Screening of iodine-doped crystals for a target substitution energy

The question addressed was which of 12 iodine-doped crystals attains a substitution energy of 0.258 eV, within 0.030 eV. The substitution energy was calculated successively for single candidates, using SevenNet-l3i5+D3(BJ) with SevenNet 0.13.0. From earlier calculations, the following values of change in volume per atom are available for the candidates.

| candidate | crystal structure | defect | change in volume (%) |
|---|---|---|---|
| ZrHf3Se8 | P-3m1 | I-doped, cell of 36 atoms | 0.909 |
| NaAgBr2 | R-3m | I-doped, cell of 28 atoms | 1.516 |
| FeSe2 | Pnnm | I-doped, cell of 24 atoms | 2.483 |
| W4Te3Se5 | P3m1 | I-doped, cell of 36 atoms | 0.631 |
| Ga3InTeSe3 | P3m1 | I-doped, cell of 32 atoms | 2.510 |
| Mg3ZnTe4 | P-43m | I-doped, cell of 32 atoms | 0.352 |
| Se | P3_221 | I-doped, cell of 27 atoms | 1.133 |
| Hf2Se3S | P3m1 | I-doped, cell of 24 atoms | 3.390 |
| Ga2CuAgTe2Se2 | C2 | I-doped, cell of 40 atoms | 0.533 |
| BaGa4Se7 | Pc | I-doped, cell of 24 atoms | 3.955 |
| GaSe | P6_3/mmc | I-doped, +2.4% biaxial strain in the (0001) plane, cell of 32 atoms | 1.453 |
| W3MoTe2Se6 | Pmm2 | I-doped, cell of 24 atoms | 0.701 |

For iodine-doped crystals, it was found earlier that the substitution energy is mostly higher where the change in volume per atom is larger. This trend is used in selecting candidates. For I-doped Ga2CuAgTe2Se2, calculated first, the result was -0.180 eV. Since the last result was too low, a candidate with a larger change in volume per atom was taken. For I-doped FeSe2 (2.483 %), 0.819 eV was obtained. A linear estimate from the last two results indicated a change in volume per atom of about 1.388 %. The nearest remaining candidate, I-doped GaSe (1.453 %), yielded 0.187 eV. Drawing a straight line through the previous two results pointed to a change in volume per atom of about 1.569 %. Among those left, I-doped NaAgBr2 (1.516 %) was closest. Its result was 0.397 eV. The search was ended without a match. From the results obtained so far and the rule by which the search was guided, the change in volume per atom of the wanted crystal is expected to lie between 1.453 % and 1.516 %, but none of the untried candidates falls in that interval. The closest result was obtained for I-doped GaSe, with 0.187 eV.